At which biaxial strain in the (001) plane does the volume per atom of GaIn5As6 (Cm) reach 29.6 Å³, within 0.1 Å³? I answered this with PBE calculations in VASP 6.6.1. I have 0, +1.2, +2.4 and +3.6 % to choose from when setting up runs, and nothing in between.

Starting at 0 %, I get 28.6 Å³. The result so far is too low. Since stretching a crystal usually gives it more volume, I moved to +1.2 %, which gives 29.1 Å³. From a linear estimate over the last two runs, the target should be near +2.4 %. The nearest setting I can use is +2.4 %: 29.6 Å³. This lies within the tolerance, which ends the search after three runs.